# Tuning the minimum direct gap of Zn2SiSnO6 (R3) by biaxial strain in the (11-20) plane

The aim is to find the biaxial strain in the (11-20) plane that brings the minimum direct gap of Zn2SiSnO6 (R3) to 3.81 eV within 0.03 eV, using HSE06@PBE calculations performed in GPAW. Structural relaxation preceded the calculations and was carried out with r2SCAN. The available runs are restricted to the settings 0, +1, +2 and +3 %.

The first run, at 0 %, gives 4.05 eV.

Because the initial run was made at the extreme setting and its value was too high, the search could continue in one direction only. At +1 % the value is 3.88 eV.

Since the last step did not go far enough, the setting is advanced to +3 %, which yields 3.53 eV.

Since the results at +1 % and +3 % bracket the target, +2 %, which lies between them, is chosen next. It yields 3.71 eV.

No setting meets the tolerance. The target of 3.81 eV lies between the results for the neighbouring settings +1 % and +2 %, but neither is close enough. The nearer of the two is +1 %, with 3.88 eV. Linear interpolation between the two results reaches the target at about +1.4 %.